**AlGa5P2N4 (Cm): finding the share of N replaced by C that gives the wanted lattice parameter b**

The lattice parameter b of AlGa5P2N4 (Cm) should come to 3.29 Å (tolerance 0.01 Å). The share of N replaced by C is varied, and each setting is calculated with PET-MAD-S 1.6+D3(BJ) in UPET. The available settings are 0, 8.33, 12.5 and 25 %, and no others can be run.

At 25 % the result is 3.26 Å. First run used the outermost setting, and the value was too low. That leaves settings on one side only. Next: 8.33 %, which gives 3.31 Å. The last two runs, joined by a straight line, put the target near 15.0 %. Next is 12.5 %, the nearest available, with 3.29 Å. Close enough to 3.29 Å. Stopped after three runs.